The aim is to find which of 13 films that contain iron has a net spin moment per atom of 1.05 μB, to within 0.07 μB. The net spin moment per atom is calculated for one candidate at a time with r2SCAN in the unnamed plane-wave code. Note on method: the structures were relaxed with PBE ahead of, and independently of, the calculations reported here. The candidates and their density of states near the Fermi level, as obtained in earlier calculations, are tabulated below.

```
candidate	crystal structure	film	DOS within 0.2 eV of the Fermi level (states/eV per atom)
Fe7Os2C3(100)	–	8 Å, Os at the surface	0.7
MnFe3(010)	Cmmm	4.0 Å	1.3
MnFe3Co(0001)	–	8 Å, Mn at the surface	0.6
Ga2Fe3Co5(110)	–	10 Å, Ga at the surface	0.3
Fe6CoPd(010)	–	8 Å, Pd at the surface	0.7
FeB(010)	Pnma	5.9 Å	0.5
FeHgPt2(110)	P4/mmm	4.1 Å	0.4
MnFeCo5(100)	–	8 Å, Mn at the surface	0.7
FeCo5Ru(100)	–	8 Å, Ru at the surface	0.8
Fe6CoCu(010)	–	8 Å, Cu at the surface	0.6
AlFeCo2(110)	–	8 Å, Al at the surface	0.3
TiFeB2(100)	Pmn2_1	4.5 Å	0.5
FeCoPd2(110)	Pmmm	6.6 Å	0.6
```

Previous results show a tendency, within films that contain iron, for a higher density of states near the Fermi level to go with a larger net spin moment per atom. This informs the order in which candidates are examined.

The search starts with MnFe3(010), which gives 2.74 μB. With the value above the target, a candidate with a lower density of states near the Fermi level is needed, and Fe7Os2C3(100) (0.7 states/eV per atom) gives 1.55 μB. A straight line through the two most recent results gives an estimated density of states near the Fermi level of 0.4 states/eV per atom for the target. FeHgPt2(110), whose density of states near the Fermi level of 0.4 states/eV per atom is the nearest available, gives 1.03 μB. The result is within tolerance of the target, which identifies this as the crystal sought.